We searched for the thickness of a film with (11-20) faces at which Nb2MoCN2 (P-6m2) had a work function of 4.105 eV, allowing a deviation of 0.005 eV. All runs used PBE in VASP. We restricted ourselves to 4.4, 5.9, 7.4 and 8.9 Å, because no calculations could be carried out at any other setting.

Our first run was at 5.9 Å. It gave 4.076 eV. Too low. One run did not tell us the direction, so we made a second one at 4.4 Å and got 3.928 eV. The change went against us, so we tried 7.4 Å on the opposite side. It gave 4.106 eV. This was within the tolerance, so the search stopped here.